To find the thickness of a film with (001) faces at which BaF2 (Pnma) had an electron affinity of 0.770 eV, within 0.005 eV, a series of HSE03 calculations was run in the unnamed code. Relaxation of the crystal structures had been carried out beforehand with PBE. Only the settings 4, 8, 12 and 16 Å were available for the runs.

The search began at 8 Å, which gave 0.836 eV. The value lay above the target, but one run did not indicate the direction of change. A second run at 4 Å gave 1.160 eV. Since the last step had led away from the target, the search turned to the other side, to 12 Å, which gave 0.768 eV. This met the target within the tolerance, which concluded the search.